### Search among films with (010) faces for a wanted ionisation energy

Question: which of 11 films with (010) faces has an ionisation energy of 5.81 eV, within 0.07 eV? The ionisation energy is calculated for one candidate at a time with PBEsol in VASP. Candidates and their band gap from prior calculations:

```
candidate	crystal structure	film	band gap (eV)
ScInN2(010)	Pna2_1	10.6 Å	1.645
Y2AlGaN4(010)	Cm	7.0 Å	1.582
La3B3S2O7(010)	–	8 Å, S at the surface	1.971
Sc2Ge2Te3Se2(010)	Cm	8.5 Å	0.845
Ga2InAs3(010)	Cmc2_1	10.6 Å	0.822
Hg2SeS(010)	Cm	10.6 Å	0.695
Mg2SeS(010)	Pmmn	10.6 Å	2.030
SrCl2(010)	Pnnm	10.0 Å	5.056
Al5SbAs2P2(010)	Imm2	4.0 Å	1.217
SrCaCd4Sb4(010)	C2/m	7.0 Å	0.374
AlGa3InAs5(010)	Imm2	8.1 Å	0.858
```

Guide for the search: in films with (010) faces, earlier results pair a larger band gap mostly with a higher ionisation energy.

Starting with Al5SbAs2P2(010), the ionisation energy comes out as 4.94 eV. Since the value is below the target, Mg2SeS(010) follows, with its larger band gap of 2.030 eV. It gives 5.09 eV. Being below the target, this result points to a crystal with a larger band gap. SrCl2(010), whose band gap is 5.056 eV, gives 7.52 eV. Search ended without a match after three runs. From the results so far and the search rule, the wanted crystal should have a band gap between 2.030 eV and 5.056 eV, but no untried candidate falls in that range. Closest result: Mg2SeS(010), at 5.09 eV.